Goal: a mean nearest-neighbour distance of 2.050 Å for AlIn3N4 (R3m), within 0.001 Å, by adjusting the biaxial strain in the (10-10) plane. Calculations: SevenNet-0, SevenNet. The only settings available for runs are -3, -2, -1 and 0 %.

I began with 0 % and got 2.076 Å. The result so far is too high. Since stretching a crystal usually moves its atoms apart, I moved to -2 %, which gives 2.058 Å. By a straight line through the two latest results the target lies at about -2.9 %. At -3 %, the closest available, I get 2.050 Å. This meets the target of 2.050 Å within the tolerance, and I stopped after three runs.